# Screening of crystals of space group R-3m for a target maximum zone-centre phonon frequency without LO shift

Among 9 crystals of space group R-3m, the one with a maximum zone-centre phonon frequency without LO shift of 183 cm⁻¹, within 10 cm⁻¹, is sought. The maximum zone-centre phonon frequency without LO shift is calculated for one candidate at a time with MACE-MPA-0 in MACE. Earlier calculations provide the bulk modulus of every candidate, as summarised in the table below.

| candidate | bulk modulus (GPa) |
|---|---|
| YZrN2 | 198 |
| TaCu | 141 |
| Zr4HfCN4 | 262 |
| Ge3Sn3P8 | 69 |
| CaPbSe2 | 44 |
| ErNbO2 | 260 |
| Fe4Pd | 161 |
| Ta2V2WC5 | 346 |
| Mg4MnO5 | 147 |

The choice of the next candidate was guided by earlier results for crystals of space group R-3m, according to which the maximum zone-centre phonon frequency without LO shift mostly rises with the bulk modulus.

1. The first candidate is YZrN2, for which a maximum zone-centre phonon frequency without LO shift of 497 cm⁻¹ is obtained.
2. As the value exceeds the target, a candidate with a lower bulk modulus is chosen, namely CaPbSe2 (44 GPa), which yields 183 cm⁻¹.

This is within the tolerance of the target, 183 cm⁻¹, and this crystal is therefore identified as the one sought. The search ended after two runs.